# Finding a wanted elastic constant C44 among crystals that contain aluminium

My question here is which of 12 crystals that contain aluminium reaches an elastic constant C44 of 100.54 GPa, with a tolerance of 4.00 GPa. I answered it by calculating candidates one after another with PBEsol in VASP.

From earlier calculations, the formation energy of each candidate is already known. I list these values in the following table.

```
candidate                  formation energy (eV/atom)
TiAlC2 (R-3m)                                   -0.13
Al3Rh2Ru (P4/mmm)                               -0.97
Al2GaBN4 (P3m1)                                 -1.00
AlGaCdTe4 (I-4)                                 -0.36
Al2GaIn2Sb5 (R3m)                               -0.08
YAlRh3 (cubic perovskite)                       -0.26
KAlSi (half-Heusler)                             0.36
LiAl2Pt (Heusler)                               -0.84
Al2NiRu (Heusler)                               -0.68
AlIn3P4 (P-43m)                                 -0.29
Al2PtRh (P4/mmm)                                -1.01
Sc3AlPb (Pm-3m)                                  0.07
```

In earlier results for crystals that contain aluminium, the formation energy and the elastic constant C44 have mostly moved in opposite directions, a higher formation energy going with a lower elastic constant C44. I follow this trend in picking the next candidate. The search starts with YAlRh3. Its elastic constant C44 is 12.42 GPa. As the value is too low, I went on to Al2GaBN4, whose formation energy of -1.00 eV/atom is lower. The calculation gives 100.28 GPa. With this, I have found the crystal sought. The search took two runs.